**The strain along [100] under uniaxial stress at which HfCo5NiGe6 (Cmm2) reaches a target maximum atomic spin moment**

We want to find the strain along [100] under uniaxial stress at which the maximum atomic spin moment of HfCo5NiGe6 (Cmm2) reaches 0.204 μB, within 0.007 μB. We answer this with calculations using PBEsol in GPAW 26.7.0. Only the following settings are possible for the runs: 0, +0.75, +1.5 and +2.25 %.

We start at 0 %. The result is 0.000 μB.
The search started at one end of the range, and the result was too low. That leaves only the settings on one side. I chose +0.75 % for the next run. The result was 0.171 μB.
The direction was right, but the step was too small. A run at +2.25 %, further along, gives 0.204 μB.
So the target of 0.204 μB is met within the tolerance. It took three runs.